## Biaxial strain in the (0001) plane needed for a given density of states near the Fermi level in FePtAs (P-62m)

Which biaxial strain in the (0001) plane gives FePtAs (P-62m) a density of states near the Fermi level of 1.081 states/eV per atom, to within 0.006 states/eV per atom? PBE runs in GPAW settle this. The accessible settings are limited to -3.6, -2.4, -1.2 and 0 %.

First run: 0 %, giving 1.033 states/eV per atom. The value from the first run, taken at an end of the range, is too low. This leaves the settings on one side only, and -1.2 % comes next, giving 1.082 states/eV per atom. That is within the tolerance. The search stops here, after two runs. Interpolating between the runs gives about -1.18 % for exactly 1.081 states/eV per atom.